Among 13 crystals that contain zinc, we calculate the longitudinal speed of sound of one candidate at a time with PBE+D3(BJ) in SIESTA, looking for one within 0.10 km/s of 8.78 km/s. What we already know is the mean atomic mass of each crystal:

```
candidate	mean atomic mass (u)
ZnCdHgSe3 (P3m1)	102.5
MgZn6O7 (Imm2)	37.8
Zn3CdO4 (P-43m)	46.6
ZnCdSe2 (P3m1)	83.9
ZnSiN2 (R-3m)	30.4
ZnGeN2 (R-3m)	41.5
ZnIn4HgS8 (F-43m)	70.1
ZnCdHgS3 (P3m1)	79.1
Zn3Hg3Te2Se3S (P31m)	110.2
MgZn3Te2S2 (P3m1)	67.5
ZnCdTe2 (P3m1)	108.2
CdZnS2 (P3m1)	60.5
MgZn3Cd2O6 (C2)	45.1
```

Among crystals that contain zinc, a higher mean atomic mass has mostly gone together with a lower longitudinal speed of sound in earlier results. That helps decide which candidate to try. First up is Zn3Hg3Te2Se3S, and its longitudinal speed of sound is 3.41 km/s. The value lies below the target. A crystal with a lower mean atomic mass should help, so ZnSiN2 (30.4 u) is next, giving 8.82 km/s. With this result, the search is over: this is the crystal we wanted, found after two runs.